At which biaxial strain in the (0001) plane does the density of LiOsO3 (R-3c) come to 8.083 g/cm³, within 0.010 g/cm³? This question is answered here with PBE calculations in VASP 6.6.1. Only the settings -1.5, -0.75, 0, +0.75 and +1.5 % were available for the runs.

The first run, at 0 %, gives 8.054 g/cm³.
It is known that stretching a crystal usually lowers its density. As the current value was too low, this pointed towards -1.5 %, and that run returned 8.153 g/cm³.
From a linear estimate based on the last two runs, the target should be reached at about -0.44 %. Running at the nearest available setting, -0.75 %, gives 8.104 g/cm³.
Neither -0.75 % nor 0 % meets the tolerance, although the target of 8.083 g/cm³ lies between their results and the two settings are neighbours. The closest result is 8.104 g/cm³, from -0.75 %. Drawing a straight line between both results gives about -0.44 % for the target.